At which share of P replaced by Sb does the band gap of AlGaAsP (R3m) come to 0.928 eV, within 0.040 eV? This was determined from PBEsol calculations in VASP. The available settings are limited to 0, 33.3, 66.7 and 100 %.

The first run, at 100 %, gives 0.383 eV. A result that is too low at the edge of the range leaves only one direction open. Accordingly, 33.3 % was chosen next, giving 1.015 eV. The results at 33.3 % and 100 % bracket the target. A run at 66.7 %, between the two, yields 0.800 eV. The closest result is 1.015 eV, obtained with 33.3 %, and it is still outside the tolerance. The target of 0.928 eV lies between the results for 33.3 % and 66.7 %, which are neighbouring settings, so no further setting can be tried. Linear interpolation gives about 47 % as the point where the target would be reached.